### Setting the mean nearest-neighbour distance of Cr3Ge (Cu3Au type) by variation of biaxial strain in the (111) plane

The biaxial strain in the (111) plane giving a mean nearest-neighbour distance of 2.5322 Å ± 0.0030 Å for Cr3Ge (Cu3Au type) is sought. Runs are made with r2SCAN in VASP 6.6.1. No settings other than -2.25, -1.5, -0.75 and 0 % can be run.

Starting at -2.25 %, a value of 2.5127 Å is found. Because stretching a crystal usually moves its atoms apart, and the value obtained so far is too low, the search was moved to -1.5 %. This run gave 2.5320 Å. This is within the tolerance, and the search ends.